**Picking one of the crystals that contain oxygen by its density**

Task: which of 8 crystals that contain oxygen has a density of 7.963 g/cm³, within 0.080 g/cm³? We calculate the density with PBEsol in VASP, one candidate at a time. Below is the mean atomic mass of each candidate. These values are already known.

```json
[
  {"candidate": "Mg2SiO4 (Pbam)", "mean atomic mass (u)": 20.10},
  {"candidate": "SrCaHfIrO6 (I-4)", "mean atomic mass (u)": 59.44},
  {"candidate": "NiCuSn2O6 (R3)", "mean atomic mass (u)": 45.57},
  {"candidate": "Lu2YAlO6 (R32)", "mean atomic mass (u)": 56.18},
  {"candidate": "ScAlBi2O6 (C2/m)", "mean atomic mass (u)": 58.59},
  {"candidate": "CrOsO6 (P4/mbm)", "mean atomic mass (u)": 42.28},
  {"candidate": "CoNiSb2O6 (P4mm)", "mean atomic mass (u)": 45.71},
  {"candidate": "RbWO3 (cubic perovskite)", "mean atomic mass (u)": 63.46}
]
```

We use a trend from earlier results. In crystals that contain oxygen, a higher mean atomic mass usually comes with a higher density.

For Lu2YAlO6, the first candidate, the density is 7.197 g/cm³. This falls short. We try RbWO3, with a higher mean atomic mass of 63.46 u. It gives 8.457 g/cm³. The linear estimate for the mean atomic mass is about 60.61 u. No crystal left matches it exactly. SrCaHfIrO6 comes closest with 59.44 u and gives 7.932 g/cm³. This is the crystal we were looking for.